Matching the maximum atomic spin moment of Ti2Co3Rh3 (P-4m2) to a target through the biaxial strain in the (001) plane

Using VASP and PBE, we sought the biaxial strain in the (001) plane at which the maximum atomic spin moment of Ti2Co3Rh3 (P-4m2) comes to 0.867 μB, with a tolerance of 0.010 μB. The calculations are limited to 0, +0.5, +1 and +1.5 %.

First result: 0.702 μB, at 0 %.

With the first run at an extreme setting and its value too low, the search can only continue to one side. +0.5 % gives 0.791 μB.

A linear estimate from the last two runs puts the target at about +0.93 %, so we run the closest setting, +1 %, and get 0.872 μB.

The target, 0.867 μB, is met within tolerance, and the search ends.